For Si2Sn (C2/m) we search for the share of Si replaced by Ge that gives a lattice parameter a of 13.8094 Å within 0.0200 Å. Each run is a PET-OMAD-S calculation in UPET 0.3.1. Runs are possible only at 0, 25, 50, 75 and 100 %.

At 0 % the result is 13.4828 Å. With the first run at an end of the range and its value too low, there is just one side left to search. Next in line is 25 %, giving 13.5896 Å. The linear estimate from the two latest results is about 76 %. At 75 %, the nearest available setting, the result is 13.8095 Å. The result lies within the tolerance, and we stop the search at this point.